# MnHO2 (P2_1/c): finding the pressure that gives the wanted lattice parameter c

Using PBEsol in VASP 6.6.1, I searched for the pressure at which MnHO2 (P2_1/c) has a lattice parameter c of 5.18 Å, within 0.01 Å. Settings other than 0, 4, 8 and 16 GPa could not be run, so only those values are covered.

At 0 GPa, the first calculation comes out at 5.27 Å.

So far the result is too high, and pressure usually shortens the lattice parameters. That points to 4 GPa, and running it gave 5.22 Å.

From a linear estimate through the last two runs, the target should be near 7.2 GPa. The closest available setting, 8 GPa, gives 5.18 Å.

That matches 5.18 Å within tolerance, so the search is done.